### Searching yttrium-doped crystals that contain oxygen for a target change in volume per atom

The change in volume per atom of 12 yttrium-doped crystals that contain oxygen is not yet known. One with 2.055 %, within 0.200 %, is wanted. They are calculated one at a time with PBEsol in the unnamed code. The table below gives the distance to the site's neighbours of each candidate, taken from earlier calculations.

| candidate | crystal structure | defect | mean distance to neighbours (Å) |
|---|---|---|---|
| CaSc2O4 | Cmcm | Y-doped, cell of 42 atoms | 2.324 |
| La3NbO7 | Pnma | Y-doped, cell of 44 atoms | 2.312 |
| ThSiO4 | I4_1/amd | Y-doped, cell of 48 atoms | 2.372 |
| MgZnO2 | Pmc2_1 | Y-doped, cell of 32 atoms | 2.140 |
| ZrO2 | P4_2/nmc | Y-doped, cell of 24 atoms | 2.272 |
| LaCO | C2/m | Y-doped, cell of 24 atoms | 2.295 |
| CaZnO2 | P3m1 | Y-doped, cell of 48 atoms | 2.134 |
| IrO2 | P4_2/mnm | Y-doped, cell of 24 atoms | 2.143 |
| LiNbO3 | R3c | Y-doped, cell of 40 atoms | 2.213 |
| Mg2Zn3CdO6 | Cm | Y-doped, cell of 36 atoms | 2.128 |
| SrSc2O4 | Cmcm | Y-doped, cell of 42 atoms | 2.354 |
| Ba5Ta4O15 | P-3m1 | Y-doped, cell of 24 atoms | 2.759 |

Earlier results on yttrium-doped crystals that contain oxygen give a trend. Where the distance to the site's neighbours is larger, the change in volume per atom is mostly smaller. The choice of candidate follows it. The search starts with Y-doped MgZnO2, whose change in volume per atom is 3.462 %. The value is too high. So the next pick is Y-doped LiNbO3, whose distance to the site's neighbours is larger, at 2.213 Å. It gives 2.742 %. By a straight line through the last two results, the target lies near a distance to the site's neighbours of 2.283 Å. Y-doped ZrO2 comes closest among the rest (2.272 Å) and gives 1.975 %. Y-doped ZrO2 gives 1.975 %, which meets the target of 2.055 %. The search needed three runs.